Which biaxial strain in the (001) plane gives SrCu2O2 (I4_1/amd) the electronic permittivity we want?

Using PBE in VASP, we search for the biaxial strain in the (001) plane at which the electronic permittivity of SrCu2O2 (I4_1/amd) equals 5.915 within 0.006. Keep in mind that runs exist for -1.6, -0.8, 0, +0.8 and +1.6 % only.

Starting at 0 %, we obtain 5.887. We are below the target. To find out which direction helps, we run at +0.8 % as well, which gives 5.856. Fitting a straight line through the last two runs gives about −0.72 % for the target. The next run is therefore at −0.8 %, the nearest available setting, and gives 5.919. This is within the tolerance, so the search ends here.